Which of 14 films that contain oxygen has an electron affinity of 6.213 eV, within 0.200 eV? We calculate the electron affinity one candidate at a time with BLYP in SIESTA 5.4.2. The geometries were taken from an earlier relaxation with PBE.

Earlier calculations give the following values of band gap for the candidates:

| candidate | crystal structure | film | band gap (eV) |
|---|---|---|---|
| TiGeO4(010) | Cmmm | 16.3 Å | 1.0 |
| Li2ZrO3(010) | C2/c | 13.6 Å | 2.9 |
| ScAlGa2O6(100) | – | 12 Å, Sc at the surface | 3.4 |
| TiSiO4(100) | Cmmm | 15.7 Å | 0.9 |
| SiO2(110) | C222_1 | 13.2 Å | 1.5 |
| AlGa2InO6(100) | – | 12 Å, In at the surface | 2.3 |
| MgV2O6(010) | C2/m | 5.2 Å | 2.5 |
| YTaO4(010) | C2/c | 5.5 Å | 4.0 |
| Lu2Si2O7(110) | C2/m | 10.7 Å | 4.1 |
| YAlO3(11-20) | R-3c | 5.3 Å | 4.1 |
| MgAlGaO4(11-20) | R3m | 6.3 Å | 2.5 |
| LaAsO3(001) | P2_1/m | 18.2 Å | 2.7 |
| Li2NbBiO6(11-20) | R-3 | 5.3 Å | 1.0 |
| AlGaO3(100) | – | 12 Å, Al at the surface | 3.0 |

Earlier results for films that contain oxygen point to a trend. A larger band gap mostly comes with a smaller electron affinity, so we pick candidates accordingly.

Candidate one: AlGaO3(100). Result: 3.655 eV. That's too low, so next is a crystal with a smaller band gap: Li2NbBiO6(11-20), at 1.0 eV. It gives 5.456 eV. The result is below the target, which points to a crystal with a smaller band gap. For TiSiO4(100), with a band gap of 0.9 eV, the value obtained is 6.333 eV. The result is close enough to 6.213 eV, so we have found the crystal we were after.